Runs with PBEsol in ABINIT determine at which share of Sn replaced by Zr the volume per atom of TiSn3S8 (R-3m) equals 22.04 Å³, within 0.03 Å³. Our setup supports runs at 0, 33.3, 66.7 and 100 % only.

A first run at 0 % returns 22.28 Å³.

Because the first run already sits at an extreme setting and its value is too high, the search can only move in one direction. The next run takes 66.7 % and yields 22.04 Å³.

That is within the tolerance, which ends the search after two runs.